# On the strain along [100] under uniaxial stress required for a given volume per atom of Ta3WO8 (Pmmm)

To find the strain along [100] under uniaxial stress at which Ta3WO8 (Pmmm) has a volume per atom of 11.575 Å³ (within 0.008 Å³), I ran a series of PET-MAD-S 1.6 calculations in UPET 0.3.1. No settings other than -1.6, -0.8, 0, +0.8 and +1.6 % can be used for the runs.

At 0 %, the calculation gives 11.532 Å³. At this point the result is too low. It is known that stretching a crystal usually gives it more volume, so the search moves to +1.6 %. This gives 11.608 Å³. Linearly, the target would be reached at about +0.91 %. The nearest setting available is +0.8 %, and it yields 11.575 Å³. This agrees with 11.575 Å³ within the tolerance, so no further runs are needed.

For reference, the table below lists all runs described above, in the order in which they were made.

```json
[
  {"strain (%)": 0, "volume per atom (Å³)": 11.532},
  {"strain (%)": 1.6, "volume per atom (Å³)": 11.608},
  {"strain (%)": 0.8, "volume per atom (Å³)": 11.575}
]
```